## Which of the crystals of three elements has the required maximum zone-centre phonon frequency without LO shift

Target: a maximum zone-centre phonon frequency without LO shift of 561 cm⁻¹, within 20 cm⁻¹. Candidates: 12 crystals of three elements. Method: PET-MAD-S 1.6 in UPET 0.3.1, one crystal per run.

From earlier calculations, the mean nearest-neighbour distance of each candidate is already known:

```
candidate,structure,mean nearest-neighbour distance (Å)
Hf4CuAg,C2/m,2.871
HfMo2N3,P-6m2,2.207
SiGe2Sn3,Cm,2.541
ZnCdTe2,Pmc2_1,2.696
Sc2CuAg,P4mm,2.798
Hg5SeS4,Immm,2.752
TiTaCu2,Heusler,2.664
GaIn5N6,Amm2,2.107
NaAlGa3,P6/mmm,2.782
Al3GaPd4,R3,2.570
ScHfB2,Pmc2_1,2.153
ZrSi2C3,P6_3mc,1.931
```

We rely on a trend seen earlier for crystals of three elements: where the mean nearest-neighbour distance is larger, the maximum zone-centre phonon frequency without LO shift is mostly lower. This helps decide which candidate comes next.

The first candidate is Al3GaPd4, and its maximum zone-centre phonon frequency without LO shift comes out at 320 cm⁻¹. Since the value is too low, the next choice is HfMo2N3, whose mean nearest-neighbour distance of 2.207 Å is smaller. It yields 552 cm⁻¹. That result is within the tolerance, so this crystal is the one sought.